The aim is to establish, by PBEsol calculations in Quantum ESPRESSO, the pressure at which the lattice parameter c of ZnO (wurtzite) equals 5.128 Å to within 0.006 Å. Calculations can only be run at the following settings: 0, 4, 8 and 12 GPa.

We began at 4 GPa, which gives 5.171 Å.

It is known that pressure usually shortens the lattice parameters. As the present value is too high, the next run uses 8 GPa, which returns 5.131 Å.

This meets the target of 5.128 Å within tolerance. The search is complete after two runs.